Calculations with PET-OMAD-S in UPET 0.3.1 were used to establish the pressure at which Y2BrNF2 (P-6m2) attained a mean nearest-neighbour distance of 2.3613 Å, with a tolerance of 0.0010 Å. The grid of settings comprised 0, 1.5, 3 and 4.5 GPa only.

The first run, at 4.5 GPa, gave 2.3436 Å. The result was too low. It is known that pressure usually brings the atoms closer together. The search therefore moved to 1.5 GPa, and this run gave 2.3618 Å. The result met the target of 2.3613 Å within the tolerance, so no further runs were made. Between the runs, interpolation gave about 1.58 GPa as the setting for exactly 2.3613 Å.